Which of 11 films with (001) faces has an electron affinity of 5.462 eV, within 0.200 eV? The electron affinity is calculated with PBE in CP2K, one candidate at a time. All calculations used structures previously relaxed with PBEsol.

Values of band gap, known from earlier calculations, are as follows for each candidate.

| candidate | crystal structure | film | band gap (eV) |
|---|---|---|---|
| Al2SiO5(001) | Cmcm | 4.5 Å | 2.798 |
| Hf3SnO8(001) | Immm | 10.2 Å | 1.813 |
| CsReN2F2(001) | C2/c | 12.2 Å | 1.666 |
| SnO2(001) | Pa-3 | 5.1 Å | 1.082 |
| TaAlO4(001) | C2/m | 6.2 Å | 4.424 |
| Al2O3(001) | C2/m | 21.9 Å | 2.837 |
| ZrHfO4(001) | P2_1 | 15.7 Å | 2.378 |
| GeO2(001) | Pbcn | 9.6 Å | 2.270 |
| SrMgS2(001) | – | 10 Å, Sr at the surface | 2.155 |
| HfSe2(001) | P2_1/c | 12.9 Å | 0.984 |
| ZnSnO3(001) | – | 12 Å, O at the surface | 1.584 |

For films with (001) faces, earlier results suggest that a larger band gap usually comes with a smaller electron affinity, so the choice follows that trend. The calculation for SnO2(001), the first candidate, gives an electron affinity of 6.434 eV. The result is above the target. The next candidate should have a larger band gap, and ZnSnO3(001) (band gap 1.584 eV) gives 6.363 eV. A candidate with a larger band gap should bring the value down. The next one is GeO2(001), whose band gap is 2.270 eV, and it gives 5.391 eV. Since this value is within the tolerance of the target, the crystal is the one sought, found after three runs.